## Matching a prescribed defect formation energy within a set of titanium vacancies

Using Quantum ESPRESSO with PBEsol, I determine which of 13 titanium vacancies has a defect formation energy of 5.620 eV, to within 0.500 eV, by calculating one candidate after another. Before starting, I collect the known outward shift of the neighbours of each candidate from earlier calculations in a table.

| candidate | crystal structure | defect | mean outward shift of neighbours (Å) |
|---|---|---|---|
| Ti4CN3 | P4/mmm | Ti vacancy (next to 4 C and 2 N), cell of 31 atoms | 0.043 |
| Ti3NbO8 | Cmmm | Ti vacancy (site 1 of 2), cell of 23 atoms | 0.171 |
| Ti2CO | R-3m | Ti vacancy, cell of 27 atoms | 0.082 |
| TiSi2 | Fddd | Ti vacancy, cell of 35 atoms | −0.039 |
| Ti2InC | P6_3/mmc | Ti vacancy, cell of 31 atoms | 0.090 |
| MgTiO3 | C2/m | Ti vacancy, cell of 29 atoms | 0.249 |
| Ti5V3Si8 | Cmmm | Ti vacancy (site 1 of 3), cell of 31 atoms | −0.050 |
| HfTiO4 | I-4m2 | Ti vacancy, cell of 29 atoms | 0.180 |
| Ti3Al | P6_3/mmc | Ti vacancy, cell of 23 atoms | −0.020 |
| HfTi2 | P-3m1 | Ti vacancy (next to 12 Ti), cell of 23 atoms | −0.037 |
| ZrTi3O8 | Cm | Ti vacancy (site 2 of 3), cell of 35 atoms | 0.137 |
| BaSrTi2O6 | I4mm | Ti vacancy, cell of 29 atoms | 0.110 |
| HfTiVN3 | P3m1 | Ti vacancy, cell of 23 atoms | 0.055 |

For titanium vacancies, earlier results show the outward shift of the neighbours and the defect formation energy mostly rising together: a larger outward shift of the neighbours, a higher defect formation energy. I choose the candidates with this in mind. I start with the Ti vacancy in HfTiVN3. Its defect formation energy comes out as 3.197 eV. With the result below the target, I go to a larger outward shift of the neighbours and calculate the Ti vacancy in Ti2InC (0.090 Å). It gives 5.394 eV. That matches the target of 5.620 eV within the tolerance, and I stop after two runs.